Searching crystals of space group C2/c for a target maximum zone-centre phonon frequency without LO shift

Among 12 crystals of space group C2/c, we seek one with a maximum zone-centre phonon frequency without LO shift of 736.24 cm⁻¹ within 30.00 cm⁻¹. The calculations use PET-MAD-S 1.6 as implemented in UPET, one candidate at a time. Each candidate is listed with its known mean atomic mass.

| candidate | mean atomic mass (u) |
|---|---|
| HfTaVC3 | 74.4 |
| Ge2SnO6 | 40.0 |
| ScAlGaN3 | 30.6 |
| AlHgW2O8 | 60.3 |
| Ge3TeSe2 | 83.9 |
| AlAgW2O8 | 52.5 |
| HfTaWC3 | 96.6 |
| YScGaN3 | 40.9 |
| Sn3TeSe2 | 106.9 |
| InAuS3 | 81.6 |
| CsReN2F2 | 64.2 |
| Zn2As3I | 80.4 |

Among crystals of space group C2/c, those with a higher mean atomic mass mostly have a lower maximum zone-centre phonon frequency without LO shift, according to earlier results. The search uses this trend.

1. We start with YScGaN3, which gives 649.78 cm⁻¹.
2. This falls short of the target. The next candidate has a lower mean atomic mass. We choose ScAlGaN3, with 30.6 u, which yields 721.45 cm⁻¹.

The target, 736.24 cm⁻¹, is thus met by this crystal. In total the search took two runs.